### Search for a prescribed lattice thermal conductivity at 300 K among crystals of space group Cmc2_1

Which of 10 crystals of space group Cmc2_1 has a lattice thermal conductivity at 300 K of 55.69 W/(m K), within 2.00 W/(m K)? We calculate the lattice thermal conductivity at 300 K one candidate at a time with PBEsol in VASP.

The table gives the known mean atomic mass of every candidate.

| candidate | mean atomic mass (u) |
|---|---|
| MgZn2Te3 | 89.64 |
| Al3PN2 | 23.32 |
| Mg2SbN3 | 35.40 |
| Si2N2O | 20.04 |
| MgZn2O3 | 33.84 |
| Al2O3 | 20.39 |
| TaZn2N3 | 58.96 |
| Si2As2O | 44.40 |
| Al3P2N | 26.15 |
| Mg2CdSeS2 | 50.69 |

Earlier results show that crystals of space group Cmc2_1 with a higher mean atomic mass mostly have a lower lattice thermal conductivity at 300 K. The selection follows this trend.

TaZn2N3 is tried first, with a lattice thermal conductivity at 300 K of 21.94 W/(m K). This is too low, so a crystal with a lower mean atomic mass follows: Al3P2N (26.15 u), giving 45.73 W/(m K). The value is too low. Si2N2O, with a lower mean atomic mass (20.04 u), gives 76.65 W/(m K). The linear estimate is a mean atomic mass of about 24.18 u. Al3PN2, whose mean atomic mass is 23.32 u, comes nearest and gives 55.30 W/(m K). The search stops here: this is the crystal sought.